Searching crystals of space group R3m that contain arsenic for a chosen bulk modulus

Here we have 11 crystals of space group R3m that contain arsenic. We want one whose bulk modulus is 57 GPa, give or take 1 GPa. The runs use MACE-MPA-0 in MACE, one candidate at a time. Below is the mean nearest-neighbour distance of each candidate, as found in earlier calculations.

| candidate | mean nearest-neighbour distance (Å) |
|---|---|
| Al5As2P3 | 2.404 |
| Al5As4P | 2.446 |
| ZnRuAs2 | 2.396 |
| YAsO3 | 1.904 |
| AlGa4In3As8 | 2.519 |
| Al7As3P4 | 2.407 |
| AlGaIn3As5 | 2.558 |
| Al2Ga2AsP3 | 2.389 |
| Al6GaAs6P | 2.454 |
| AlIn3SbAs3 | 2.599 |
| Al2In3As2P3 | 2.504 |

Earlier results hold a useful hint for crystals of space group R3m that contain arsenic. Those with a larger mean nearest-neighbour distance tend to have a lower bulk modulus. So the mean nearest-neighbour distance guides the search.

We start with Al7As3P4. The result is 90 GPa. The result is too high. A crystal with a larger mean nearest-neighbour distance should help. We choose AlIn3SbAs3, at 2.599 Å, and get 52 GPa. A linear estimate through the two most recent results gives a mean nearest-neighbour distance of about 2.574 Å. Of the candidates still available, AlGaIn3As5 lies nearest at 2.558 Å, and its result is 55 GPa. The value is below the target. Next comes Al2In3As2P3, whose mean nearest-neighbour distance is smaller at 2.504 Å. The result is 70 GPa. Linear estimate puts the mean nearest-neighbour distance at about 2.551 Å, so AlGa4In3As8 (2.519 Å) is next. It gives 57 GPa. So this is the crystal we were looking for.